One candidate at a time, PW91 calculations in Quantum ESPRESSO give the band gap of 8 crystals that contain silicon, until one reaches 5.879 eV within 0.200 eV. Before these calculations, all structures had been relaxed with r2SCAN.

Already known for every candidate is the mean atomic mass, listed here:

| candidate | structure | mean atomic mass (u) |
|---|---|---|
| TiSiO4 | P-3m1 | 23.32 |
| Ru4Si3Ge | R3 | 70.15 |
| Ta2MoSi6 | C222 | 69.60 |
| HfSiO4 | P-3m1 | 45.10 |
| TaSi | Cmmm | 104.52 |
| SiO2 | C2/c | 20.03 |
| TaAlSiGeO8 | I-4m2 | 36.39 |
| Ta2SiGe | Immm | 115.65 |

The choice of candidate follows a trend from earlier results for crystals that contain silicon: where the mean atomic mass is higher, the band gap is mostly smaller.

The first run, for TiSiO4, yields a band gap of 3.339 eV.

Since the value is below the target, a crystal with a lower mean atomic mass is chosen next. This is SiO2, at 20.03 u, and it gives 5.881 eV.

With this value inside the tolerance, the crystal is the one sought, and the workflow finishes after two runs.